Among 13 crystals of space group P4/mmm, we look for one with a longitudinal speed of sound of 4.000 km/s within 0.100 km/s. PBE calculations in the unnamed plane-wave code handle one candidate after the other.

The following table gives the known mean atomic mass for all candidates.

```
candidate   mean atomic mass (u)
Ti2MnIr                       86
NaLiSc2Te4                    79
MgZnSe2                       62
BaHfTi2O6                     51
KLaHf2O6                      63
GaPb2SbO6                     70
K2TaSbO6                      48
FeHgPt2                      162
MgZnS2                        38
SrHfAl2O6                     42
CaMgNb2P4                     47
NaLaZr2O6                     44
MgZnTe2                       86
```

This trend holds for crystals of space group P4/mmm in earlier results: as the mean atomic mass gets higher, the longitudinal speed of sound mostly gets lower. It guides which candidate comes next. The first candidate is MgZnSe2, with a longitudinal speed of sound of 4.707 km/s. To bring the value down, the next candidate is NaLiSc2Te4, with a higher mean atomic mass of 79 u. It gives 4.019 km/s. The answer is NaLiSc2Te4, which gives 4.019 km/s and so meets the target.